Objective: find the biaxial strain in the (001) plane at which the minimum direct gap of Pb2SeS (P4/nmm) reaches 0.535 eV, within 0.010 eV. Method: r2SCAN calculations in VASP 6.6.1. Calculations can be carried out for -1.5, -0.75, 0, +0.75 and +1.5 % only, and at no other setting.

Run 1 at -0.75 %: 0.592 eV. Since the result exceeds the target and a single point gives no direction, a probe at -1.5 % follows. It returns 0.533 eV. This satisfies the tolerance, so no further runs are needed. Total: two runs. For reference, interpolating between runs gives about -1.475 % for exactly 0.535 eV.